Target: a density of 7.445 g/cm³, within 0.030 g/cm³, for BaTi2PbO6 (P4/mmm). Setting varied: pressure. Method: PET-OMAD-S in UPET. Calculations are available only at 0, 5, 10 and 15 GPa.

The search starts at 0 GPa, which gives 7.238 g/cm³. The value so far is too low. Since pressure raises the density, the next run uses 10 GPa, which gives 7.623 g/cm³.

The linear estimate from the last two runs is about 5.4 GPa. The closest setting available is 5 GPa, which gives 7.438 g/cm³. That result meets the target of 7.445 g/cm³ within the tolerance. The search stops after three runs.